Setting the maximum atomic spin moment of CoPtO2 (R-3m) by adjusting the thickness of a film with (11-20) faces

The target is a maximum atomic spin moment of 1.492 μB for CoPtO2 (R-3m), with a tolerance of 0.004 μB, and the setting to be varied is the thickness of a film with (11-20) faces. The calculations are done with LDA in SIESTA. The geometries were taken from an earlier relaxation with PBEsol. It should be kept in mind that the runs are restricted to the settings 4.2, 5.6, 7 and 8.4 Å.

At 5.6 Å, the first run gives a value of 1.514 μB. With the value above the target and only one run available, it is not clear in which direction to proceed, so the setting is tried at 4.2 Å as well. This gives 1.540 μB. This moved away from the target, and the search therefore turns to the other side, to 7 Å, where the result is 1.490 μB. The result of 1.490 μB at 7 Å is within the tolerance, and 7 Å is taken as the answer. In all, three runs were needed.

The following table gathers the runs described above and gives them in the order in which they were done.

| thickness (Å) | max. spin moment of an atom (μB) |
|---|---|
| 5.6 | 1.514 |
| 4.2 | 1.540 |
| 7 | 1.490 |